**HfTa2VO8 (C222): search over pressure for a target density**

Goal: a density of 8.06 g/cm³ (within 0.03 g/cm³) for HfTa2VO8 (C222), to be reached by adjusting the pressure. All runs used r2SCAN in VASP. The runs were limited to 0, 3, 6, 9 and 12 GPa. No other settings were possible.

Run 1 was made at 0 GPa and gave 7.62 g/cm³. Since the value was too low and pressure raises the density, the setting was moved to 6 GPa. That run gave 7.90 g/cm³. A straight line through the last two runs reached the target at about 9.4 GPa. The nearest available setting was 9 GPa, which gave 8.05 g/cm³. The result lay within the tolerance, so the search stopped there.